# Searching crystals of space group C222 for a wanted formation energy

Which of 8 crystals of space group C222 has a formation energy of -0.6974 eV/atom, within 0.0800 eV/atom? To find out, we run SevenNet-0 calculations in SevenNet, one candidate per run. So we start from what earlier calculations give for the mean nearest-neighbour distance of each candidate:

```
candidate,mean nearest-neighbour distance (Å)
Cr2WSi6,2.4707
ZrSi2O6,1.6691
Zr2GeO6,1.8554
Hf2GeO6,1.8386
Li2Ta3NbIn2N8,2.1580
Ti2GeO6,1.7829
Al8CuPtIr2,2.5829
Sn2CO6,1.6437
```

So for crystals of space group C222, earlier results say the mean nearest-neighbour distance and the formation energy mostly rise together. A larger mean nearest-neighbour distance tends to mean a higher formation energy, and we pick on that basis. Our first calculation is for Hf2GeO6, which comes to -2.7719 eV/atom. The result lies below the target. The next candidate therefore has a larger mean nearest-neighbour distance, namely Cr2WSi6 at 2.4707 Å, and gives -0.3924 eV/atom. That is too high, so a crystal with a smaller mean nearest-neighbour distance comes next: Li2Ta3NbIn2N8, with a mean nearest-neighbour distance of 2.1580 Å. It gives -0.6535 eV/atom. Finally, Li2Ta3NbIn2N8 comes out at -0.6535 eV/atom, close enough to -0.6974 eV/atom, and we stop after three runs.